**Screening crystals of three elements for a target reflectance at 589 nm**

This memo tracks a search over 8 crystals of three elements. Target reflectance at 589 nm: 6.75 %, within 1.00 %. Runs use MGGAC in VASP, one crystal at a time. Before these calculations, the structures were relaxed with r2SCAN.

The candidates and their band gap, as found in earlier calculations, are as follows.

\begin{tabular}{lrr}
\hline
candidate & structure & band gap (eV) \\
\hline
CuInS2 & P-4m2 & 0.62 \\
Y3AlN & Pm-3m & 0.00 \\
TiSnF6 & Fm-3m & 2.55 \\
Ge3Te2Se & I4/mmm & 0.17 \\
Lu3AlN & Pm-3m & 0.00 \\
TiSnBr6 & Fm-3m & 1.47 \\
Pb3Te2Se & I4/mmm & 0.92 \\
YCuS2 & P-4m2 & 1.81 \\
\hline
\end{tabular}

The choice follows a trend seen in earlier results. For crystals of three elements, those with a larger band gap mostly have a lower reflectance at 589 nm.

The first run is on Pb3Te2Se. It gives 50.87 %. Too high. Next is a crystal with a larger band gap: TiSnF6, at 2.55 eV. It gives 6.93 %. This crystal fits the target 6.75 %. The search ends here, after two runs.